We look for the pressure that brings the change in volume per atom of Lu2Si2O7 (C2/m) to -7.836 %, within 0.400 %, using r2SCAN calculations in the unnamed plane-wave code. Each candidate setting must come from this list: 4, 8, 12 and 16 GPa.

Starting at 8 GPa, we get -4.739 %. Too high. To find the direction, we add a run at 12 GPa and obtain -6.966 %. We continue in the same direction to 16 GPa and obtain -9.204 %. The target of -7.836 % lies between the results for 12 GPa and 16 GPa, two neighbouring settings, yet neither result falls within the tolerance. The closer one is 12 GPa, with -6.966 %. A straight line between the two results reaches the target at about 13.6 GPa.